Problem: find the strain along [110] under uniaxial stress for which the minimum direct gap of SiO2 (rutile) equals 5.75 eV within a tolerance of 0.02 eV. Calculations use PBE in Elk. Structural relaxation was carried out separately, with LDA, prior to these calculations. Consider only -2, -1, 0, +1 and +2 %, since runs at any other setting are not possible here.

We begin at 0 % and obtain 5.66 eV. The value is below the target, and a single point gives no direction. We therefore try +1 %, which gives 5.57 eV.

Drawing a straight line through the last two results puts the target near −1.0 %. The closest setting available is −1 %. It gives 5.75 eV. This lies within the tolerance, and the search ends.